Choosing a crystal with a set band gap from a group of crystals that contain potassium

Among 13 crystals that contain potassium, the aim was to find one with a band gap of 5.0 eV, within 0.2 eV. Each candidate was calculated separately with r2SCAN in VASP. The mean atomic mass of each candidate was already known and is listed in the following table.

```
candidate         structure  mean atomic mass (u)
K2SnCl6               Fm-3m                    46
K2TeO3                  P-3                    42
KAlSnO4                P31c                    36
KN2                  I4/mmm                    22
K2NaAlF6              Fm-3m                    24
KYZr2O6                Amm2                    41
K2PbBrF6              Fm-3m                    48
KTaSe3     cubic perovskite                    91
K2ZnF4               I4/mmm                    31
K2WBr3Cl3              Fmm2                    68
KYO2                   R-3m                    40
KAlGe                P4/nmm                    46
K2Na2IClO              I4mm                    43
```

Among crystals that contain potassium, a higher mean atomic mass had mostly come with a smaller band gap in earlier results, so this trend was followed when picking candidates. I started with K2WBr3Cl3, which gave 0.0 eV. This was too low, so a crystal with a lower mean atomic mass was chosen next: KAlSnO4, whose mean atomic mass was 36 u. It gave 3.3 eV. Since the result was below the target, I moved to a lower mean atomic mass and took K2NaAlF6 (24 u). This gave 8.2 eV. A linear estimate from the last two results placed the target at a mean atomic mass of about 32 u. The nearest candidate left was K2ZnF4 (31 u), which gave 5.1 eV. K2ZnF4 met the target with 5.1 eV, after four runs.